## Finding the biaxial strain in the (001) plane that gives Hf2NiCu (Amm2) a chosen density

Suppose we need the density of Hf2NiCu (Amm2) to be 12.019 g/cm³, within 0.010 g/cm³. We find the biaxial strain in the (001) plane that achieves this by calculating with PBE in CP2K at one setting after another. The calculations can only be run at the following settings: -1, -0.5, 0, +0.5 and +1 %.

A first run at 0 % returns 11.886 g/cm³. The result so far is too low. Since stretching a crystal usually lowers its density, the next setting should lie on the side that corrects this, so we ran -0.5 %, which gave 11.950 g/cm³. From a linear estimate based on the last two runs, about -1.04 % should reach the target. The closest setting available is -1 %, giving 12.013 g/cm³. The value is within the tolerance, which completes the search after three runs.